Finding the strain along [010] under uniaxial stress that gives Al4AsP3 (Cm) a chosen minimum direct gap

The target is a minimum direct gap of 1.884 eV for Al4AsP3 (Cm), within 0.020 eV. The setting to vary is the strain along [010] under uniaxial stress. Each run uses r2SCAN in VASP 6.6.1. We can run the calculation at -3.6, -2.4, -1.2 and 0 %, and at no other setting.

At 0 %, the first run yields 2.056 eV. An extreme setting was tried first. The value there is too high. Only one direction is left open. Setting -2.4 % is run next. It yields 1.870 eV.

The target of 1.884 eV is met within the tolerance. The search stops here. For exactly 1.884 eV, interpolation gives a setting of about -2.22 %.